At which biaxial strain in the (0001) plane does the density of SiSn3O8 (R-3) come to 6.842 g/cm³, within 0.010 g/cm³? We settle this by calculations with rigid-ion Morse in LAMMPS. Calculations are available only at the following settings: -1, -0.5, 0, +0.5 and +1 %.

The search opens with a run at 0 %, which gives 6.894 g/cm³. With the result too high, we can rely on a simple physical fact: stretching a crystal usually lowers its density. The setting that this suggests next is +1 %, and it gives 6.793 g/cm³. From a linear estimate based on the last two runs, the target should be reached near +0.51 %. The closest setting we can use is +0.5 %, and it yields 6.843 g/cm³. This is close enough to 6.842 g/cm³ to end the search, which took three runs in total.